Finding the biaxial strain in the (110) plane that gives LaIrSi3 (I4mm) a target mean nearest-neighbour distance

At which biaxial strain in the (110) plane does the mean nearest-neighbour distance of LaIrSi3 (I4mm) come to 2.496 Å, within 0.001 Å? We answer this with AM05 calculations in VASP. Runs are available at -2.25, -1.5, -0.75 and 0 % and at no other setting.

The first run, at 0 %, gives 2.522 Å. It is known that stretching a crystal usually moves its atoms apart. As the present result is too high, the search continues with -0.75 % and finds 2.513 Å. From the last two runs, a linear estimate puts the target at about -2.17 %. The run at -2.25 %, the nearest available setting, returns 2.496 Å. The value is close enough to the target, so the search concludes after three runs.